### Selection of crystals that contain germanium by band gap

The task is to identify which of 12 crystals that contain germanium has a band gap of 0.8 eV, within 0.1 eV. The band gap is calculated for one candidate at a time with revPBE in GPAW. Structural relaxation was carried out in advance with PBEsol, not with the method used for the values reported here.

The mean atomic masses of the candidates are known beforehand and are tabulated below.

| candidate | structure | mean atomic mass (u) |
|---|---|---|
| Ge3Sn3Te3SeS2 | Cm | 92 |
| HfTiGe2 | P2_1/m | 93 |
| Ge2SnN4 | Pm | 46 |
| GeO2 | I4_1/amd | 35 |
| Ge3N4 | I-43d | 39 |
| ZnGeN2 | P3m1 | 42 |
| Ti2SiGeN4O2 | P1 | 28 |
| FeSiGe | Fmmm | 52 |
| Si2GeN4 | P2_1/m | 26 |
| ZrGePb2N4 | Cm | 79 |
| CdGeH2O4 | Pm | 31 |
| Ti2Ga2GeSn | P4mm | 71 |

The selection relies on a trend seen in earlier results for crystals that contain germanium: those with a higher mean atomic mass mostly have a smaller band gap.

1. The initial candidate is ZnGeN2, which gives 0.0 eV.
2. To raise the result, the next crystal has a lower mean atomic mass: Si2GeN4, at 26 u. Its calculation gives 3.8 eV.
3. A straight line through the last two results puts the target at a mean atomic mass of about 39 u. Of the remaining candidates, Ge3N4 comes nearest (39 u), and it gives 1.9 eV.

The results to date indicate that the sought crystal would have its mean atomic mass in the range 39 u to 42 u. This follows from the rule that directed the search. Of the candidates still untried, none falls within this range. The best result obtained was 0.0 eV, for ZnGeN2.